Setting the biaxial strain in its plane to reach a wanted film height for InSiTe3 (single layer)

In this exercise we ask at which biaxial strain in its plane the film height of InSiTe3 (single layer) reaches 3.728 Å, within 0.008 Å. We answer it with PBEsol calculations in VASP 6.6.1. Keep in mind that results can be obtained for -3, -1.5, 0, +1.5 and +3 % only, so those are the settings we can check.

We start at 0 %. The result is 3.787 Å. Too high so far. To see which way the value moves, we make a second run at +1.5 %, which gives 3.744 Å. We moved in the right direction, just not far enough. The next run, at +3 %, gives 3.703 Å. Neither +1.5 % nor +3 % gives a result within the tolerance, although the target of 3.728 Å lies between them and they are neighbouring settings. The nearer one is +1.5 %, at 3.744 Å. If we join the two results with a straight line, the target is reached at about +2.1 %.